The task was to find which of 14 crystals of space group Pmn2_1 had a density of 3.4 g/cm³, within 0.3 g/cm³. The density was calculated with PET-MAD-S 1.6 in UPET for one candidate at a time.

The mean atomic mass of each candidate was already known and is listed below.

```
candidate,mean atomic mass (u)
SiGe3,61.5
CuAg2Sn,99.5
YNbSi2,59.5
HgCdTe2,142.1
Ni2SiGe,54.5
SiCN2,17.0
RbNaLi2O2,25.7
ZnHgS2,82.5
Nb2VN3,46.5
Pd2GeSn,101.0
Li2CdSnS4,46.7
HfTiSi2,70.6
Pd2SiGe,78.4
Pt2SiGe,122.7
```

Among crystals of space group Pmn2_1, earlier results indicated that the density was mostly higher where the mean atomic mass was higher. The search was guided by this. First, Pt2SiGe was calculated, giving a density of 12.9 g/cm³. Since the value was too high, the next candidate had a lower mean atomic mass. This was SiCN2, with a mean atomic mass of 17.0 u, and it gave 3.2 g/cm³. This was the crystal we had been looking for, and the search ended there.